For VW2MoS8 (Pmm2), the strain along [001] under uniaxial stress is to be found at which the volume per atom equals 17.151 Å³ within 0.020 Å³. Runs are made with PBE+D3(BJ) in VASP. The available settings are restricted to -2, -1, 0, +1 and +2 %.

Starting at -2 %, the calculation yields 16.821 Å³. So far the value is too low. It is known that stretching a crystal usually gives it more volume, and the search is therefore moved to -1 %, where 16.929 Å³ results. From a straight line through the two latest points, the target is expected at about +1.1 %. A run at +1 %, the nearest possible setting, gives 17.156 Å³. The target of 17.151 Å³ is thus reached within the tolerance, and the search ends here.